### Which value of the biaxial strain in its plane brings ScInTe2S (single layer) to the wanted maximum zone-centre phonon frequency without LO shift

To see where the maximum zone-centre phonon frequency without LO shift of ScInTe2S (single layer) comes to 283.8 cm⁻¹ within 2.0 cm⁻¹, I varied the biaxial strain in its plane and calculated each case with PET-OMat-S in UPET. The settings available to me are -2, -1, 0, +1 and +2 %, and nothing in between.

My first run, at +1 %, gave 258.2 cm⁻¹. Since the value was too low and one run says nothing about the direction, I checked +2 % too and found 250.2 cm⁻¹. Following a straight line through the last two results, I expected the target near -2.2 %. So I tried -2 %, the nearest setting, and got 283.4 cm⁻¹. That falls within the tolerance, so I did not need further runs. It took three runs in all.